At which strain along [001] under uniaxial stress does the minimum direct gap of Ta2O5 (Cmmm) reach 2.821 eV, within 0.010 eV? We answer this with calculations using PBE in VASP 6.6.1. Runs are available at -1.5, 0, +1.5 and +3 % and at no other settings.

The first run, at +1.5 %, gives 2.671 eV. That is too low. With one run we cannot yet tell which way to go, so we try 0 % next and get 2.819 eV. We are now close enough to the target of 2.821 eV, and the search is complete after two runs.